**Finding the pressure that gives SiGe2 (Imm2) the wanted maximum zone-centre phonon frequency without LO shift**

To find the pressure that gives SiGe2 (Imm2) a maximum zone-centre phonon frequency without LO shift of 491.3 cm⁻¹ (within 2.0 cm⁻¹), I ran LAMMPS with Tersoff at several settings. The calculations can only be done at 0, 2, 4 and 8 GPa, so those are the values to pick from.

The starting point was 0 GPa, which gave 443.0 cm⁻¹. The first run used a setting at one end of the range, and its value was too low. So only settings on one side are left. Next I tried 4 GPa. It gives 469.3 cm⁻¹. A linear estimate from the last two runs puts the target near 7.3 GPa. I used 8 GPa, the closest setting available. The result was 492.1 cm⁻¹. This lies within the tolerance of the target. The search took three runs.